We look among 9 sheets that contain bromine for one whose effective electron mass is 0.829 mₑ, to within 0.020 mₑ. Each candidate is calculated separately with r2SCAN+D3(BJ) in VASP.

For every candidate, the band gap is available from earlier calculations. They are listed below.

| candidate | form | band gap (eV) |
|---|---|---|
| Nb2SeS3Br4 | 2 layers | 1.55 |
| InBr3 | 2 layers | 3.36 |
| ZrHf2TiBr4N4 | 2 layers | 1.49 |
| AuBr | 2 layers | 2.05 |
| Cd3Br4Cl2 | 2 layers | 3.86 |
| ZrBrN | 2 layers | 2.24 |
| BiBr3 | 2 layers | 3.25 |
| NbSeSBr2 | single layer | 1.48 |
| ZnCdBr2Cl2 | 2 layers | 4.00 |

Earlier results for sheets that contain bromine show that those with a larger band gap mostly have a smaller effective electron mass. That guides the choice here.

We start with NbSeSBr2, which gives 0.850 mₑ.

Too high. So next a crystal with a larger band gap: Nb2SeS3Br4, whose band gap is 1.55 eV. It gives 0.952 mₑ.

Nb2SeS3Br4 moves us away from the target instead of toward it. The band gap alone does not settle it. We go on searching. Since that is too high, we pick a crystal with a larger band gap, namely AuBr at 2.05 eV. It gives 0.823 mₑ.

That fits, so the search stops with this crystal after three runs.